The task is to find a minimum direct gap of 1.92 eV, within 0.08 eV, among 8 crystals that contain tungsten. Candidates are calculated one at a time using vdW-DF-cx in SIESTA 5.4.2. Earlier calculations already provide the volume per atom for every candidate, listed here.

```
candidate   structure  volume per atom (Å³)
WS2               R3m                17.673
WMo2Te4Se2       P3m1                24.306
WTe2              R3m                25.497
WSe2              R3m                20.449
Sr2CaWO6        Fm-3m                14.024
WMoTe4          P-6m2                25.107
Li2TiWO6           R3                10.138
WS2          P6_3/mmc                17.662
```

For crystals that contain tungsten, earlier results link a larger volume per atom to a smaller minimum direct gap in most cases. Candidates are picked with this in mind.

We begin with Li2TiWO6, which gives 2.88 eV. The result exceeds the target. We move to a larger volume per atom and take WS2 (R3m) (17.673 Å³), which yields 1.95 eV. The result is close enough to 1.92 eV, and this crystal completes the search.